We look for a Fermi velocity of 8.0 ×10⁵ m/s, within 0.2 ×10⁵ m/s, among 14 crystals of space group P-6m2. The candidates are calculated one after the other with PBE, run in Quantum ESPRESSO.

The volume per atom of each candidate has been calculated before. These results are collected below.

\begin{tabular}{lr}
\hline
candidate & volume per atom (Å³) \\
\hline
AlCo2Ni & 11.7 \\
MnZn3 & 13.9 \\
HfRuN2 & 11.0 \\
Mo2GeC & 13.0 \\
AlCu3 & 12.7 \\
MnMoN2 & 9.6 \\
HfTiN2 & 10.7 \\
Co2NiRu & 11.8 \\
Ta2CN & 11.2 \\
Pd2BiSb & 22.3 \\
AgAu2Pd & 17.2 \\
SrPbP & 29.9 \\
Mn2CoPd & 13.9 \\
FeNi2Pt & 12.6 \\
\hline
\end{tabular}

A trend from earlier results guides the choice. Among crystals of space group P-6m2, those whose volume per atom is larger mostly have a Fermi velocity that is higher.

1. Our first calculation is for MnZn3. The Fermi velocity is 4.2 ×10⁵ m/s.
2. Too low. To bring the value up, we move to a larger volume per atom. The next candidate is Pd2BiSb with 22.3 Å³, and it gives 7.8 ×10⁵ m/s.

The result lies within the tolerance, so we have found the crystal we wanted after two runs.